**Crystals of three elements and their shear moduli: finding a match**

We're looking among 11 crystals of three elements for one with a shear modulus of 129 GPa, give or take 3 GPa. Each candidate is calculated with PET-OMat-S in UPET 0.3.1, one after the other. Each candidate's mean nearest-neighbour distance is already known from earlier calculations, and the table shows them.

```
candidate	structure	mean nearest-neighbour distance (Å)
Al2CoIr	Heusler	2.5503
MnCu7Sb4	Amm2	2.6210
Ge2Sn3C	Imm2	2.2871
Al5Co3Ir2	P-6m2	2.5781
Si2Ge5Sn5	Cm	2.5488
MnAuSi	half-Heusler	2.6017
Cu3Au3Sn2	Pm	2.7087
HfCr4C5	R-3m	2.0714
Hf3PtSi4	Pm	2.5589
Ca2CdPd	Amm2	3.0022
InAuSn2	P-3m1	2.9319
```

The choice is guided by earlier results for crystals of three elements, in which a larger mean nearest-neighbour distance mostly came with a lower shear modulus. So we try InAuSn2 first, and the shear modulus is 7 GPa. Since that's too low, we look for a smaller mean nearest-neighbour distance. For HfCr4C5 the mean nearest-neighbour distance is 2.0714 Å, and the result is 129 GPa. The result for HfCr4C5 is 129 GPa, which meets the target after two runs altogether.